We determine the thickness of a hydrogen-capped film with (110) faces for which the ionisation energy of Si (diamond) comes to 4.640 eV, within 0.010 eV, by a sequence of calculations with PBEsol in GPAW. At settings other than 5.8, 7.7, 9.6 and 11.5 Å, no runs could be done.

The search begins at 9.6 Å, where the result is 4.671 eV. Being too high, the result calls for a change of setting whose direction is not yet known. The run at 11.5 Å gives 4.640 eV. At 11.5 Å the value is 4.640 eV, which satisfies the target. In all, two runs were required.